Target: a lattice parameter c of 9.26 Å (tolerance 0.03 Å) for NaMgP (P6_3mc), adjusted through the share of P replaced by Sb. Method: PBEsol, the unnamed code. The computed settings are restricted to 0, 25, 50, 75 and 100 %.

The search starts at 25 %, with a result of 9.38 Å. The result lies above the target. A second run at 50 %, needed to establish the direction, gives 9.51 Å. A straight line through the last two runs reaches the target at about 2 %. The nearest available setting is 0 %, which gives 9.27 Å. This value lies within the tolerance of the target, and the search stops here.